### A hunt through crystals that contain zirconium for a given band gap

There are 10 crystals that contain zirconium to choose from. We want one with a band gap of 3.91 eV, give or take 0.20 eV. Each candidate is calculated in turn with PBE in Quantum ESPRESSO. These calculations start from structures that were already relaxed with PBEsol. One property is known from the start: the mean atomic mass. The table lists it for every candidate.

```
candidate,structure,mean atomic mass (u)
SrCaZr2O6,I-42m,41
ZrC,wurtzite,52
ZrNF,P-43m,41
ZrTiSi2O8,P1,27
ZrTiPb2O6,R3m,65
ZrS2,P4_2/nmc,52
ZrHfC2,Imma,73
ZrHf2SiO8,I-4m2,50
ZrSnSe4,I-4,88
ZrTi2Pb3O9,P4mm,64
```

Among crystals that contain zirconium, a higher mean atomic mass mostly goes with a smaller band gap, according to earlier results. The search uses this to pick the next candidate.

We start with ZrSnSe4. The result is 0.87 eV. To bring the value up, we need a lower mean atomic mass. ZrC has 52 u and gives 0.00 eV. ZrC breaks the rule of thumb. Its result is further from the target. Other things besides the mean atomic mass matter. The search continues. To bring the value up, we need a lower mean atomic mass. SrCaZr2O6 has 41 u and gives 3.86 eV. This is the crystal the search was looking for.